The search described here concerns the pressure at which the lattice parameter a of Co2NiIr (P4/mmm) attains 2.5859 Å, allowing a deviation of 0.0020 Å. It relies on calculations with PBE, run in Quantum ESPRESSO 7.5. Calculations can be performed only at the following settings: 0, 4, 8, 12 and 16 GPa.

An initial calculation at 16 GPa yields 2.5527 Å. It is known that pressure usually shortens the lattice parameters. As the value at this stage is too low, the search proceeds to 8 GPa, which gives 2.5733 Å. A linear estimate based on the last two results places the target near 3.1 GPa. The run is therefore made at 4 GPa, the closest available setting, and yields 2.5850 Å. This value lies within the tolerance, and the search concludes.